This section seeks, among 11 crystals of four elements, one whose band gap is 0.757 eV within 0.100 eV. Each candidate is calculated in turn with PBEsol in VASP.

Listed below is the mean atomic mass of each candidate, which is already known.

| candidate | structure | mean atomic mass (u) |
|---|---|---|
| MgHg2PbTe4 | R3m | 142.9 |
| K4SiSnO6 | P2_1/m | 33.3 |
| MgSnSeC | Amm2 | 58.5 |
| Li2NiW2O8 | P-1 | 43.7 |
| ZrSnPb2Se6 | Cm | 109.8 |
| BaSrBi3Sb3 | P-4m2 | 152.1 |
| ZrTaNb4N6 | P3m1 | 60.7 |
| LiCSN | R3m | 16.3 |
| La2NiHgO6 | R-3 | 63.3 |
| LuNi2GeB2 | I4/mmm | 64.4 |
| Zr2TiSiO8 | I-4m2 | 32.2 |

For crystals of four elements, earlier results indicate that a higher mean atomic mass usually comes with a smaller band gap. The search uses this as a guide.

Starting with LuNi2GeB2, the calculation gives 0.000 eV.

With the value too low, Li2NiW2O8 follows, having a lower mean atomic mass of 43.7 u. It gives 0.806 eV.

With this result inside the tolerance, the search among crystals ends after two runs.